**Finding the biaxial strain in the (001) plane that gives TaNbN2 (Pm) the in-plane stress I want**

Which biaxial strain in the (001) plane brings the in-plane stress of TaNbN2 (Pm) to -6.4 GPa, within 1.0 GPa, can be answered with PET-OMAD-S calculations in UPET, and that is what was done here. Only -2, -1, +1 and +2 % are available as settings for the runs.

At +1 %, the first result is 6.5 GPa. At this point the result is too high. We know that more stretching needs more tensile stress, so the search moves to -1 %, and that run gives -7.0 GPa. That falls within the tolerance, so no further runs are needed.